From a set of 12 crystals that contain carbon, a crystal with a basal-plane product of resistivity and mean free path of 5.12 ×10⁻¹⁶ Ω m², within 0.80 ×10⁻¹⁶ Ω m², is to be found by successive PBEsol calculations with VASP.

The following table lists the candidates together with their volume per atom, taken from earlier calculations.

| candidate | volume per atom (Å³) |
|---|---|
| NbAlPC (P3m1) | 15.835 |
| Nb2VCN2 (I4mm) | 10.093 |
| ZrNb2CN2 (I4/mmm) | 11.161 |
| HfTaNbC3 (I4mm) | 11.346 |
| HfNbCN (R3m) | 11.251 |
| TiNbAsC (R3m) | 13.648 |
| ScNbC2 (R-3m) | 11.485 |
| ZrHfCN (R3m) | 12.043 |
| ZrTiC2 (R-3m) | 11.340 |
| ZrNb2C3 (P-3m1) | 11.525 |
| TaVCN (P-6m2) | 11.420 |
| ZrVC2 (R-3m) | 10.650 |

The choice of candidates is guided by earlier results for crystals that contain carbon, in which those with a larger volume per atom mostly show a larger basal-plane product of resistivity and mean free path. NbAlPC is calculated first and gives 20.92 ×10⁻¹⁶ Ω m². As the result is too high, ZrHfCN is calculated next, its volume per atom of 12.043 Å³ being smaller. It yields 10.43 ×10⁻¹⁶ Ω m². A straight line through the last two results places the target at a volume per atom of about 10.124 Å³. Of the remaining candidates, Nb2VCN2 (10.093 Å³) lies closest and gives 4.73 ×10⁻¹⁶ Ω m². The target of 5.12 ×10⁻¹⁶ Ω m² is thus met by this crystal, and no further candidates were examined.